# Which of the crystals of 5 elements has the wanted mean nearest-neighbour distance

Which of 13 crystals of 5 elements has a mean nearest-neighbour distance of 1.295 Å, within 0.060 Å? We calculate the mean nearest-neighbour distance for one candidate at a time with r2SCAN+D3(BJ) in VASP 6.6.1. The mean atomic mass of every candidate is known in advance. It is listed below.

\begin{tabular}{lr}
\hline
candidate & mean atomic mass (u) \\
\hline
W3MoTe3SeS4 (Pm) & 103.1 \\
PtH12C12N2Cl4 (P-1) & 16.8 \\
CuGeH12N2O6 (P-1) & 12.4 \\
ZrHf2Te2Se2S2 (C2) & 102.8 \\
CuPbH12N2O6 (P-1) & 18.5 \\
RbKSeBr3Cl3 (R3m) & 61.1 \\
GaIn3TeSeS2 (P3m1) & 85.6 \\
CuSnH12N2O6 (P-1) & 14.5 \\
Nb2W2TeSe4S3 (Cm) & 91.1 \\
ZrHfTeSeS2 (Pm) & 90.1 \\
PdH12C12N2Cl4 (P-1) & 14.0 \\
CuSiH12N2O6 (P-1) & 10.4 \\
HfPt2TeSeS4 (Cm) & 100.4 \\
\hline
\end{tabular}

Earlier results on crystals of 5 elements show mean atomic mass and mean nearest-neighbour distance rising together in most cases. So a higher mean atomic mass points to a larger mean nearest-neighbour distance.

First comes RbKSeBr3Cl3, with a result of 2.697 Å. The value is too high. Next comes CuSiH12N2O6, whose mean atomic mass is lower, at 10.4 u. It gives 1.076 Å. The last two results, joined by a straight line, point to a mean atomic mass of about 17.2 u. Nearest among the remaining crystals is PtH12C12N2Cl4, with 16.8 u. Its result is 1.296 Å. So this crystal is the one. The search took three runs.